We look for the biaxial strain in the (001) plane at which the volume per atom of Fe2Co3Ni3 (P-4m2) reaches 10.743 Å³, within 0.009 Å³, and answer this with PBEsol calculations in VASP. At present the workflow accepts just the settings 0, +0.75, +1.5 and +2.25 %.

At 0 %, the first calculation yields 10.568 Å³. The result so far is too low. Since stretching a crystal usually gives it more volume, the search moves to +0.75 %, which gives 10.629 Å³. A straight line through the last two runs reaches the target at about +2.15 %. The nearest available setting is +2.25 %, and it gives 10.743 Å³. This lies within the tolerance, and the search closes after three runs.

The next table summarizes all runs described above, in the order in which we carried them out.

```
strain (%)  volume per atom (Å³)
0                         10.568
0.75                      10.629
2.25                      10.743
```